### The strain along [001] under uniaxial stress required for a chosen volume per atom in TiMo (C2/m)

We wish to determine the strain along [001] under uniaxial stress for which TiMo (C2/m) has a volume per atom of 15.159 Å³, allowing a tolerance of 0.007 Å³. Each trial is a calculation with LDA, carried out in GPAW. The admissible settings for a run are 0, +0.75, +1.5 and +2.25 %. No other values can be treated.

The first run, at +0.75 %, gives 15.200 Å³. We know from physics that stretching a crystal usually gives it more volume. With the present value too high, the appropriate next setting is 0 %, and the calculation there gives 15.155 Å³. This agrees with the target within the tolerance, and the search concludes.